This page tracks a search among 11 crystals of space group Pm. The goal is a transverse speed of sound of 3.03 km/s, give or take 0.07 km/s. Candidates are calculated one by one with MACE-MPA-0 in MACE 0.3.16. Earlier calculations give the mean nearest-neighbour distance of each candidate. The table below lists them.

```
candidate      mean nearest-neighbour distance (Å)
Al3CoNiCu                                     2.48
Mg3Zn4CdS8                                    2.39
Ni3IrSi4                                      2.32
ScNbNi2                                       2.62
FeCoNi2B4                                     1.95
Fe3Ni5                                        2.50
Co3PdSi3Ge                                    2.31
Mg2GaIn2Hg                                    2.97
Ni3PtSi3Ge                                    2.34
Cd3Ni2AgPtSn3                                 2.69
Ni2PtIrSi4                                    2.35
```

For crystals of space group Pm, earlier results link mean nearest-neighbour distance and transverse speed of sound. As the mean nearest-neighbour distance rises, the transverse speed of sound usually falls. The choice follows that link.

First up is Ni2PtIrSi4, with a transverse speed of sound of 2.87 km/s.

The value falls short. Co3PdSi3Ge has a smaller mean nearest-neighbour distance, namely 2.31 Å. We calculate it and get 3.20 km/s.

Since the value is too high, we look for a larger mean nearest-neighbour distance. Ni3PtSi3Ge has 2.34 Å. It gives 2.88 km/s.

The result is below the target. The next candidate should have a smaller mean nearest-neighbour distance. We take Ni3IrSi4, whose mean nearest-neighbour distance is 2.32 Å, and get 3.08 km/s.

This is the crystal the search was after. It took four runs to find it.